Finding a crystal with a chosen bulk modulus among crystals that contain sulfur

Target: a bulk modulus of 158.8 GPa, within 5.0 GPa. Candidates: 10 crystals that contain sulfur. I calculate them one by one with PBE, in the unnamed code. Earlier calculations give the volume per atom of each candidate:

```
candidate   structure  volume per atom (Å³)
Ga3InS6            R3                  19.8
Zr2As3PS12         Pm                  28.2
LiSbS3            R3c                  20.7
Mg2AlIn3S8       R-3m                  22.1
NbS         NiAs type                  16.0
CdHg5S6            Pm                  26.7
Ba2Hf2S3O3       Fmmm                  19.9
FeS2             Pa-3                  13.1
Ca4NbBiS8        C2/m                  25.6
GaInS3            R3c                  20.8
```

Previous results for crystals that contain sulfur link volume per atom and bulk modulus. Those with a larger volume per atom mostly have a lower bulk modulus, and I choose on that basis.

I start with Mg2AlIn3S8. Its bulk modulus comes out at 67.0 GPa. That is below the target. Next is FeS2, with a smaller volume per atom of 13.1 Å³. Result: 157.1 GPa. This is the crystal I was looking for.